The aim is to find, among 10 crystals of space group P4/mmm that contain zirconium, one with a density of 5.8 g/cm³, within 0.1 g/cm³. Candidates are calculated one by one with PBE in the unnamed code.

Known values of mean atomic mass for the candidates:

| candidate | mean atomic mass (u) |
|---|---|
| Zr2CuSi2 | 60 |
| CaZrN | 48 |
| Zr2VP2O | 52 |
| ZrC | 52 |
| MgZrH5 | 17 |
| ZrRuN2 | 55 |
| Zr | 91 |
| RbZrBr2 | 84 |
| Zr2N | 65 |
| ScZrF4 | 35 |

Earlier results for crystals of space group P4/mmm that contain zirconium show that those with a higher mean atomic mass mostly have a higher density. This guides the choice. First calculated: CaZrN, at 3.3 g/cm³. The result falls short of the target. Next is a crystal with a higher mean atomic mass, RbZrBr2 (84 u), which gives 5.2 g/cm³. Since the value is below the target, a candidate with a higher mean atomic mass follows: Zr, at 91 u. Result: 5.8 g/cm³. This is the crystal that was looked for, after three runs.